The aim was to find, among 9 crystals that contain tellurium, a crystal whose maximum zone-centre phonon frequency without LO shift equals 261.11 cm⁻¹ to within 4.00 cm⁻¹. Each candidate was calculated in turn using PBE+D3(BJ) in the unnamed code.

The mean atomic mass, which is already known for every candidate, is listed below.

```
candidate    structure  mean atomic mass (u)
Sb2As2Te3S3       C2/m                 87.23
ScSbTeSe2          R3m                 90.45
CaAsTe3            R-3                 99.56
TaTe2         P6_3/mmc                145.38
BiSbTe3            R3m                142.71
TiSnTe4           P2/m                112.83
WMoTe4           P-6m2                131.70
Bi3SbTe6          R-3m                151.43
PtTe2        CdI2 type                150.09
```

Among crystals that contain tellurium, earlier results show that a higher mean atomic mass generally goes with a lower maximum zone-centre phonon frequency without LO shift. This trend guided the choice of candidates.

ScSbTeSe2 was calculated first, with a maximum zone-centre phonon frequency without LO shift of 254.62 cm⁻¹.

The result lies below the target. The next candidate, Sb2As2Te3S3, has a lower mean atomic mass (87.23 u) and gave 260.55 cm⁻¹.

This crystal thus satisfies the target of 261.11 cm⁻¹ and concludes the search.